Screening crystals of three elements for a target band gap

Among 9 crystals of three elements, which one has a band gap of 1.7 eV, to within 0.2 eV? Candidates are calculated one after the other with r2SCAN in the unnamed code.

Values of the formation energy from earlier calculations are available for each candidate and are shown in the table below.

\begin{tabular}{lrr}
\hline
candidate & structure & formation energy (eV/atom) \\
\hline
SiCO4 & C222\_1 & -1.9512 \\
AlCu2Mo & P4/mmm & -0.0224 \\
K2PdCl4 & P4/mmm & -1.6236 \\
YScO3 & Cm & -3.7336 \\
InCuAg & Cm & 0.0262 \\
InTl3S4 & I422 & -0.2877 \\
Pb2SeS & P4mm & -0.6760 \\
CoRu5Sn6 & C2/m & -0.0398 \\
Al3AuRu2 & P4/mmm & -0.6976 \\
\hline
\end{tabular}

Earlier results for crystals of three elements show that those with a higher formation energy mostly have a smaller band gap. This relation is used to guide the choice of candidates.

The first candidate is Al3AuRu2, whose band gap comes out as 0.0 eV.

As the result is too low, a candidate with a lower formation energy is taken next. For K2PdCl4 (-1.6236 eV/atom), the calculation gives 1.7 eV.

This crystal is therefore the one sought, and the search ends after two runs.